### Among crystals of space group P2/m that contain sulfur, a crystal with the wanted volume per atom

The task is to find, among 8 crystals of space group P2/m that contain sulfur, a crystal whose volume per atom lies within 0.100 Å³ of 22.533 Å³. Candidates are calculated one after the other with r2SCAN+D3(BJ) in the unnamed code. The mean atomic mass of each candidate is already known and is listed below.

```
candidate  mean atomic mass (u)
ZrSeS                        67
HfSeS                        97
In4Se3S3                     79
GeSeS                        61
ZrHfS4                       66
TaNbS4                       67
TiSeS                        53
HfSnS4                       71
```

For crystals of space group P2/m that contain sulfur, earlier results indicate that the mean atomic mass and the volume per atom tend to rise together: a higher mean atomic mass mostly means a larger volume per atom. The choice of candidates follows this. GeSeS is calculated first. Its volume per atom is 21.357 Å³. With the value too low, a candidate with a higher mean atomic mass follows. HfSnS4, whose mean atomic mass is 71 u, gives 22.881 Å³. This is too high, so a crystal with a lower mean atomic mass is next: ZrSeS, whose mean atomic mass is 67 u. It gives 24.206 Å³. Contrary to the rule of thumb, ZrSeS lies further from the target, which shows that the mean atomic mass alone does not decide the result. The search goes on. With the value too high, a candidate with a lower mean atomic mass follows. ZrHfS4, whose mean atomic mass is 66 u, gives 22.544 Å³. This matches the target of 22.533 Å³, so the search stops with this crystal.